One of 10 crystals that contain bismuth is to be found whose formation energy is -0.606 eV/atom, to within 0.080 eV/atom. PBEsol calculations in the unnamed code treat one candidate at a time.

The mean atomic mass of each candidate is already known:

```
candidate     structure  mean atomic mass (u)
AuPtSn6Bi2           C2                 152.2
Ba3Na3BiP2          P-6                  83.5
LiBiS3             R-3c                  62.4
NaBiO3             C2/m                  56.0
Ni3Sn3Bi             Cm                 105.9
Pb2BiAsO6        P4/mmm                  79.4
NbBiO4           I4_1/a                  61.0
Y2Bi3SbBr2O8       I4mm                  75.9
KBiS2              Imma                  78.0
BiFeO3             C2/m                  62.6
```

The choice uses a trend from earlier results for crystals that contain bismuth: where the mean atomic mass is higher, the formation energy is mostly higher.

Ni3Sn3Bi is calculated first and gives -0.210 eV/atom. The result is above the target. A lower mean atomic mass is needed, so Pb2BiAsO6 (79.4 u) comes next and gives -0.980 eV/atom. Drawing a straight line through the last two results gives a mean atomic mass of about 92.3 u. The closest remaining crystal is Ba3Na3BiP2, at 83.5 u, with -0.780 eV/atom. All three runs are done, and none gives the wanted crystal. By the search rule and the results, its mean atomic mass should be between 83.5 u and 105.9 u, but no untried candidate falls there. The closest result was -0.780 eV/atom, for Ba3Na3BiP2.